Using the unnamed code with r2SCAN+D3(BJ)-ATM, we search for the share of Zr replaced by Hf at which the density of ZrO2 (Pca2_1) equals 9.34 g/cm³ to within 0.20 g/cm³. Only the following settings can be computed: 0, 25, 50, 75 and 100 %.

At 0 %, the first calculation yields 6.02 g/cm³. Since the first run sat at an extreme setting and gave too low a value, only one direction is left to search. The next run used 50 %. It gave 8.25 g/cm³. A straight line through the last two runs reaches the target at about 74 %. The nearest setting available is 75 %, which gives 9.38 g/cm³. That lies close enough to the target of 9.34 g/cm³, and the search is complete after three runs.